The question is at which pressure the maximum zone-centre phonon frequency without LO shift of Al2CoNi (P4/mmm) reaches 425.6 cm⁻¹. A tolerance of 2.0 cm⁻¹ is allowed. Calculations with r2SCAN in the unnamed plane-wave code answer it. We can run the calculation at 0, 4, 8, 12 and 16 GPa, and at no other setting.

The search begins at 8 GPa. This gives 420.9 cm⁻¹. The value lies below the target. The direction is not yet known. So we try 16 GPa, which gives 443.8 cm⁻¹. The runs at 8 GPa and 16 GPa lie on either side of the target. A run at 12 GPa, between them, follows. It returns 432.6 cm⁻¹. Setting 8 GPa and setting 12 GPa sit next to each other. Their results enclose 425.6 cm⁻¹. Neither is within the tolerance. We report 8 GPa, which gives 420.9 cm⁻¹. The target would be reached at about 9.6 GPa by linear interpolation.